Among 12 crystals of space group P3m1, a crystal with a Fermi velocity of 2.40 ×10⁵ m/s, within 0.20 ×10⁵ m/s, was sought. Candidates were calculated one after another using PBEsol in GPAW.

The candidates and their known mean atomic mass were as follows.

| candidate | mean atomic mass (u) |
|---|---|
| NiIr | 125.5 |
| CoRhRu | 87.6 |
| TiVC | 36.9 |
| AlCuIr | 94.2 |
| CuAuSnSb | 125.2 |
| Ni2NCl | 41.7 |
| MnWAsP | 86.2 |
| TiNbC | 50.9 |
| TiTaC | 80.3 |
| CuSbS2 | 62.4 |
| Ni2TeO | 65.2 |
| CuAgPdBi | 121.7 |

The choice was guided by earlier results for crystals of space group P3m1: in most of them, a higher mean atomic mass came with a higher Fermi velocity.

The first candidate was CoRhRu, with a Fermi velocity of 3.89 ×10⁵ m/s. The result was above the target, so the next candidate had a lower mean atomic mass. This was Ni2TeO (65.2 u), which gave 3.22 ×10⁵ m/s. A straight line through the last two results gave about 37.8 u for the mean atomic mass at the target. The candidate left closest to this was TiVC, at 36.9 u, and it gave 2.16 ×10⁵ m/s. The last two results, joined by a straight line, suggested a mean atomic mass of about 43.3 u. The next run was therefore for Ni2NCl, at 41.7 u, and gave 2.51 ×10⁵ m/s. With a result within the tolerance around the target of 2.40 ×10⁵ m/s, this crystal was taken as the match after four runs.